### Selecting among crystals of space group P3m1 that contain phosphorus by mean nearest-neighbour distance

Target: a mean nearest-neighbour distance of 2.591 Å, within 0.020 Å. Candidates: 14 crystals of space group P3m1 that contain phosphorus. Method: PBEsol+D3(BJ) in GPAW, one crystal per run. The mean atomic mass is already known for every candidate and is listed below.

| candidate | mean atomic mass (u) |
|---|---|
| In3AsP2 | 80.22 |
| GaInP2 | 61.62 |
| Al5GaAs3P3 | 43.53 |
| Ga3SbPN | 62.65 |
| Al4Ga2As5P | 54.41 |
| Al2GaP3 | 36.10 |
| B3AsP2 | 28.22 |
| AlGa2P3 | 43.23 |
| In3SbAsP | 95.35 |
| Al3SbAsP | 51.43 |
| AlIn2Sb2P | 88.52 |
| Al2GaP2N | 33.27 |
| GaIn5As3P3 | 80.13 |
| Al2GaAsP2 | 43.43 |

Among crystals of space group P3m1 that contain phosphorus, a higher mean atomic mass has mostly gone with a larger mean nearest-neighbour distance in earlier results, and this guides which candidate to try next.

Starting with Al5GaAs3P3, we obtain 2.378 Å.

Too low. We move to a crystal with a higher mean atomic mass, namely Ga3SbPN (62.65 u), which gives 2.217 Å.

Ga3SbPN went the wrong way, contrary to the rule of thumb. Clearly the mean atomic mass does not decide everything here, and we carry on. To bring the value up toward the target, we try a higher mean atomic mass. In3SbAsP, at 95.35 u, gives 2.594 Å.

This is close enough to the target, and the search among the candidates ends here after three runs.